The task is to find which of 10 crystals that contain platinum has a formation energy of −0.5798 eV/atom, within 0.0200 eV/atom. For this, the formation energy of one candidate after another is calculated with MACE-MPA-0, using MACE. From earlier calculations, the volume per atom is already available for every candidate. These values are shown below.

| candidate | structure | volume per atom (Å³) |
|---|---|---|
| MnFeNiPt | R3m | 12.92 |
| Fe2CuPtB4 | Pm | 8.90 |
| Fe2Pt | C2/m | 13.53 |
| NiCuPt | P3m1 | 13.11 |
| TaPt2Mo | Pmm2 | 15.80 |
| AlPtIrAs | Pmn2_1 | 16.04 |
| Al3NiCuPt | P3m1 | 13.23 |
| La7Pt3 | P6_3mc | 31.06 |
| NiPtIr2Si4 | Pm | 14.15 |
| Fe3CoNiPt | P4mm | 12.52 |

In earlier results for crystals that contain platinum, crystals with a larger volume per atom mostly showed a lower formation energy. Candidates are therefore picked with this trend in mind.

A value of −0.0294 eV/atom is obtained for NiCuPt, the first candidate. This result is too high, so a crystal with a larger volume per atom is chosen next: TaPt2Mo, whose volume per atom is 15.80 Å³. It gives −0.4841 eV/atom. By a linear estimate through the last two points, a volume per atom of about 16.37 Å³ would be needed. Of the candidates not yet calculated, AlPtIrAs comes nearest, at 16.04 Å³, and its result is −0.5413 eV/atom. The result lies above the target. For this reason La7Pt3 is taken next, as its volume per atom is larger (31.06 Å³). A value of −0.7859 eV/atom is obtained. The search ends without a match. From the results obtained so far and the rule used to guide the search, the wanted crystal is expected to have a volume per atom between 16.04 Å³ and 31.06 Å³, but none of the untried candidates falls in that range. The closest result, −0.5413 eV/atom, was obtained for AlPtIrAs.